# Finding a crystal with a target basal-plane phonon-limited resistivity at 300 K among crystals of two elements

Our question is which of 12 crystals of two elements has a basal-plane phonon-limited resistivity at 300 K of 30.97 μΩ cm, allowing a tolerance of 1.00 μΩ cm. We calculate the basal-plane phonon-limited resistivity at 300 K with r2SCAN in the unnamed plane-wave code, one candidate after another. The table below lists the Drude plasma energy of all candidates, taken from calculations done earlier.

| candidate | structure | Drude plasma energy (eV) |
|---|---|---|
| Rh5Mo | P-62m | 5.3 |
| TaN | P-62m | 3.3 |
| NiIr | R-3m | 7.8 |
| CuRu5 | P-6m2 | 6.7 |
| NiSn | NiAs type | 7.1 |
| MoSb | WC type | 4.3 |
| Cu3Ge | I4/mmm | 7.3 |
| NiRu2 | P-62m | 4.8 |
| Zr3C2 | P-3m1 | 3.4 |
| V3Mo2 | R-3m | 5.5 |
| MoP | WC type | 5.5 |
| Al5Ag | P4/mmm | 9.6 |

Earlier results for crystals of two elements show that those with a higher Drude plasma energy mostly have a lower basal-plane phonon-limited resistivity at 300 K, and we can use this to guide our choice.

To get started, we calculate NiIr and obtain 10.23 μΩ cm.

To bring the value up toward the target, we pick a crystal with a lower Drude plasma energy, namely Zr3C2 with 3.4 eV. It yields 30.44 μΩ cm.

So this is the crystal we were looking for, with a result close enough to 30.97 μΩ cm. The search took two runs.